Target volume per atom of AlInP2 (P-4m2) and the corresponding strain along [001] under uniaxial stress

We require the strain along [001] under uniaxial stress that brings the volume per atom of AlInP2 (P-4m2) to 23.64 Å³ (tolerance 0.01 Å³). Runs were made with SIESTA at the PBE level. For this study, calculations are possible at -1, 0, +1 and +2 % and at no other setting.

We began at 0 %, which gives 23.72 Å³. It is known that stretching a crystal usually gives it more volume. As the present value is too high, the next run uses -1 %, which returns 23.64 Å³. The result is within tolerance of the target of 23.64 Å³, and the search closes here.